The thickness of a hydrogen-capped film with (001) faces is sought at which Si (diamond) has a band gap of 1.183 eV, within 0.050 eV, using calculations with PBEsol in GPAW. Runs could be performed at 4.1, 6.8, 9.5 and 12.2 Å and at no other settings.

A first calculation at 6.8 Å gives 1.558 eV. This is too high, and a single run does not show which way to go, so a second run is made at 9.5 Å. It gives 1.182 eV. This lies within the tolerance, and the search ends after two runs.